This section seeks the share of Sn replaced by Ge for which MgSn3O4 (single layer) attains a lattice parameter a of 5.4041 Å, allowing a deviation of 0.0100 Å. The lattice parameter a is calculated with PBEsol using GPAW. Runs were possible at 0, 33.3, 66.7 and 100 % only, and the discussion below is confined to these settings.

At 33.3 %, the initial calculation yields a value of 5.3194 Å.

This value is below the target, and a single run does not reveal in which direction the setting should change. A second calculation is therefore made at 0 %, giving 5.4082 Å.

As this value is within the tolerance of the target, the search is concluded, having required two runs in total.